Locating the shear strain between [001] and [010] at which HfTaNbN3 (Cm) reached the desired mean nearest-neighbour distance

We sought the shear strain between [001] and [010] at which HfTaNbN3 (Cm) had a mean nearest-neighbour distance of 2.205 Å, within 0.001 Å, and answered the question with MACE-MPA-0 in MACE. No settings other than 0, +1.12, +2.25 and +3.38 % could be used for the runs.

The search began at 0 %, where the value came out at 2.208 Å. The first run used the extreme setting at one end of the available range, and its value was already too high. Only settings on one side of it could therefore bring the value down, and the next run used +1.12 %, which gave 2.204 Å. Since the value was within the tolerance, the search concluded, having required two runs in all.